The maximum zone-centre phonon frequency without LO shift of crystals of space group Cm: a screening study

The search covers 11 crystals of space group Cm, with a target maximum zone-centre phonon frequency without LO shift of 960.6 cm⁻¹ and a tolerance of 20.0 cm⁻¹. The maximum zone-centre phonon frequency without LO shift of one candidate at a time is calculated with PET-OMAD-S in UPET.

For each candidate, the volume per atom from previous calculations is given in the table below.

```
candidate      volume per atom (Å³)
Al2GaIn3As3P3                24.072
AlGa3B2N6                     9.319
Ti3Mo3Si5                    14.852
TaNb2Al7Cu                   15.593
Ge9Sn                        23.891
Ba2Li2Cd3Sn3                 26.462
Bi3SbTe5Se                   32.176
Si5SnC2                      16.156
GaInSb2                      31.468
Ga3In3Sb4As2                 29.364
Si2Ge2C                      16.541
```

In earlier results for crystals of space group Cm, the maximum zone-centre phonon frequency without LO shift is mostly lower when the volume per atom is larger. This relation is used to select the next candidate.

1. The first candidate is Si5SnC2, with a calculated maximum zone-centre phonon frequency without LO shift of 733.7 cm⁻¹.
2. This is below the target, so the next candidate has a smaller volume per atom: AlGa3B2N6, with a volume per atom of 9.319 Å³. It gives 952.9 cm⁻¹.

The result agrees with the target of 960.6 cm⁻¹ within the tolerance. The search ends with this crystal.